The ionisation energy of GaSe (P6_3/mmc) as a function of number of layers: locating the target

We want the number of layers at which the ionisation energy of GaSe (P6_3/mmc) comes to 5.8 eV, give or take 0.1 eV, and we are finding it with PBE+D3 in SIESTA 5.4.2. For the geometry, we relied on structures relaxed earlier with PBE+D3(BJ). We can carry out the calculations at 1, 2, 3 and 4 layers, and at no other settings.

At 3 layers, the starting point, the result is 5.3 eV. That is too low, and one run doesn't tell us which way to go, so we tried 4 layers next. It gives 5.2 eV.

Since the last step went the wrong way, the next run is at 2 layers, on the other side. It comes out at 5.4 eV. The value moved toward the target but fell short, so the next run is further along, at 1 layer, giving 5.8 eV. That is within the tolerance, so the search ends here after four runs.